In this example we had 10 crystals with the wurtzite structure and wanted to find one with an effective electron mass of 0.33 mₑ, within 0.01 mₑ. We calculated the effective electron mass with GLLB-SC in GPAW 26.7.0, one candidate at a time. All structures had been relaxed with PBEsol before we ran the calculations described here.

The minimum direct gap of each candidate was already known from earlier calculations. We listed these values in the table below.

```
candidate  minimum direct gap (eV)
BeTe                           4.0
MgTe                           4.6
BeS                            7.0
BN                            10.9
MgS                            6.3
BP                             3.3
MgSe                           5.0
ZnS                            3.9
InP                            1.6
CdS                            2.5
```

We used a trend seen in earlier results for crystals with the wurtzite structure: those with a larger minimum direct gap mostly had a larger effective electron mass. This guided which candidate we picked.

1. We began with MgTe and obtained an effective electron mass of 0.21 mₑ.
2. The result was below the target. We therefore picked BeS, with a larger minimum direct gap of 7.0 eV, and got 0.43 mₑ.
3. From a linear estimate through the last two points, the target lay near a minimum direct gap of 5.9 eV. The nearest candidate left was MgS, with 6.3 eV. Its result was 0.31 mₑ.

At this point the search stopped without a match. Based on the results so far and the rule that guided the search, the crystal we wanted should have had a minimum direct gap between 6.3 eV and 7.0 eV, but none of the untried candidates fell in that range. The closest result came from MgS, with 0.31 mₑ.